Calculations with PBEsol in the unnamed plane-wave code are used to find, among 13 crystals of four elements, a crystal whose maximum zone-centre phonon frequency without LO shift equals 348 cm⁻¹ to within 20 cm⁻¹. Only one candidate is calculated at a time. The candidates are listed below together with their volume per atom, taken from earlier calculations.

```
candidate           volume per atom (Å³)
Zr2HfCN2 (P3m1)                     12.0
LiPbBO4 (I-4)                       11.7
Al2In2SbAs3 (Pm)                    26.7
AlGa3Bi2As2 (Cmm2)                  27.0
MgCdHg3Te5 (Imm2)                   34.2
HfTi2RuN4 (P4mm)                    10.0
Al2In2BiAs3 (Pm)                    27.5
MgZr2N3Cl (P4/mmm)                  13.5
LuYGa2O6 (Imm2)                     10.9
YInPt2Bi (P4/nmm)                   22.9
Al3NiCuRh (Cmcm)                    12.9
Be2CdHgS4 (P3m1)                    19.2
LaSc3InN5 (Imm2)                    12.9
```

For crystals of four elements, a larger volume per atom has been found in earlier results to go mostly with a lower maximum zone-centre phonon frequency without LO shift, and the selection was guided accordingly. The calculation for Be2CdHgS4, chosen as the first candidate, gives 614 cm⁻¹. This result is too high, so a crystal with a larger volume per atom is taken next: Al2In2BiAs3, with a volume per atom of 27.5 Å³. It gives 348 cm⁻¹. This crystal is thus the one sought, and no further candidates were calculated. In total, two runs were made.